Finding the strain along [100] under uniaxial stress that gives TaFeO4 (I-4m2) the band gap we want

This example shows how to search for the strain along [100] under uniaxial stress that brings the band gap of TaFeO4 (I-4m2) to 1.218 eV, within 0.005 eV. Each run is a PBEsol calculation in CP2K. You cannot pick any setting you like, though. A run can be carried out at -1.6, -0.8, 0, +0.8 and +1.6 % only.

The first run, at +0.8 %, gives 1.242 eV. That is too high, and a single run cannot tell us which way to go, so we make a second run at 0 %. It gives 1.217 eV. This lies within the tolerance, so the search is finished after two runs.